At which biaxial strain in its plane does the band gap of PbO (single layer) reach 2.537 eV, within 0.007 eV? We answer this with calculations using TPSS in VASP 6.6.1. Runs are available at 0, +0.5, +1 and +1.5 % and at no other settings.

Starting at 0 %, the calculation returns 2.684 eV. The value from the first run, made at the end of the range, is too high. The remaining settings all lie on one side, so +0.5 % comes next. It yields 2.638 eV.

A straight line through the last two runs reaches the target at about +1.60 %. The nearest available setting is +1.5 %, which gives 2.538 eV. This result is close enough to the target, so the search stops after three runs.